The task is to find the pressure that brings the density of TiSi2 (Fddd) to 3.99 g/cm³, within 0.01 g/cm³. Each run is a calculation with PBE in the unnamed plane-wave code. Runs are possible only at the settings -2, -1, 0, 0.9, 2.1, 4.5, 9, 15, 22.5 and 30 GPa.

The first run is at 0 GPa. It gives 4.06 g/cm³. We have a value that is too high. It is known that pressure raises the density. That points the search toward −2 GPa. With −2 GPa we obtain 4.00 g/cm³. That is close enough to 3.99 g/cm³. No further run is needed.